For TiO2 (P4_2/mnm), the task is to find the biaxial strain in the (001) plane at which the density comes to 4.34 g/cm³, give or take 0.01 g/cm³. The runs were done with LDA in SIESTA. Since the calculations can only be done at -1, -0.5, 0, +0.5 and +1 %, the question really comes down to which of these settings gets closest.

A first run at 0 % gives 4.37 g/cm³. The current result is too high, and stretching a crystal usually lowers its density. Putting those two together, the next setting to try was +1 %. It gave 4.31 g/cm³. From the last two runs, a linear estimate gives about +0.50 %. Taking the nearest available setting, +0.5 %, the result is 4.34 g/cm³. That is close enough to 4.34 g/cm³, so no further runs were needed.